### Selecting among crystals of 5 elements by band gap

Which of 9 crystals of 5 elements has a band gap of 0.40 eV, within 0.10 eV? To answer this, the band gap is calculated for one candidate at a time with HSE06 in VASP 6.6.1. All crystal structures were relaxed beforehand with r2SCAN.

For every candidate, the mean atomic mass is known in advance:

| candidate | mean atomic mass (u) |
|---|---|
| CsRbAgAuCl6 (F-43m) | 74 |
| Ag2HgGeTe3Se (Aem2) | 119 |
| Ge3Sb2Te3Se2S (Cm) | 94 |
| CaCu2SiSeS3 (Cm) | 46 |
| Zn2AlAgSe3S (Cm) | 67 |
| MgZn2CdSeS3 (Cm) | 55 |
| KMgNiIO6 (P312) | 34 |
| YSc2AlInN5 (Imm2) | 39 |
| Sc3Al3GaB5N12 (P31m) | 21 |

The choice is guided by earlier results for crystals of 5 elements: within that group, those with a higher mean atomic mass mostly show a smaller band gap.

First, CaCu2SiSeS3 is calculated, giving a band gap of 2.69 eV. Too high, so the search moves to a higher mean atomic mass. Ge3Sb2Te3Se2S, at 94 u, yields 0.64 eV. The result is above the target, which points to a crystal with a higher mean atomic mass. Ag2HgGeTe3Se, whose mean atomic mass is 119 u, gives 0.24 eV. The search ends here without a result. By the rule applied and the data gathered, the mean atomic mass of the wanted crystal ought to lie between 94 u and 119 u. No remaining candidate has a value in this window. The closest approach was 0.24 eV, for Ag2HgGeTe3Se.